A worked example: biaxial strain in the (100) plane and the mean nearest-neighbour distance of TaVO5 (P2_1/m)

The task is to find the biaxial strain in the (100) plane at which TaVO5 (P2_1/m) has a mean nearest-neighbour distance of 1.8139 Å. A result within 0.0030 Å counts. We use PBE in VASP 6.6.1. Keep in mind that we cannot pick any setting we like. Runs exist for -2, -1, 0, +1 and +2 % and nothing else.

Our starting point is -2 %. There the value is 1.7797 Å. We are too low at the moment. Recall that stretching a crystal usually moves its atoms apart. This points us to -1 %, which gives 1.7903 Å. Draw a straight line through the last two runs. It reaches the target at about +1.2 %. The nearest available setting is +1 %. It gives 1.8156 Å. That is within the tolerance, so the search ends.